This section records a search among 13 crystals of space group Amm2 for one with a maximum zone-centre phonon frequency without LO shift of 1008 cm⁻¹, within 20 cm⁻¹. Each candidate was calculated in turn with PET-OMat-S in UPET. The following table shows, for every candidate, the mean nearest-neighbour distance known from earlier calculations.

| candidate | mean nearest-neighbour distance (Å) |
|---|---|
| CuAuPd4Sn2 | 2.7813 |
| In8As5P3 | 2.6208 |
| In3Pt3BC | 2.3609 |
| MnWB2 | 2.0385 |
| Ag5RhMo2 | 2.7027 |
| Zr3Ta3Sb4 | 2.8809 |
| TaSb2PO10 | 1.7877 |
| CuAg3Pd2Sn2 | 2.8494 |
| Pd5PtSi3 | 2.4619 |
| Gd2SiGe | 2.8089 |
| Rb6SbPTe8 | 3.0055 |
| Zr3Ta3Pb4 | 2.9136 |
| Li3Mg3Ag2 | 2.8956 |

For crystals of space group Amm2, earlier results indicate that a larger mean nearest-neighbour distance mostly goes with a smaller value of maximum zone-centre phonon frequency without LO shift, and I chose the candidates with this in mind.

1. My first calculation was for CuAg3Pd2Sn2. The result is 169 cm⁻¹.
2. The result lies below the target, so the next candidate was TaSb2PO10, with a smaller mean nearest-neighbour distance of 1.7877 Å. Its result is 1002 cm⁻¹.

I therefore take this crystal as the answer to the search, after two runs in total.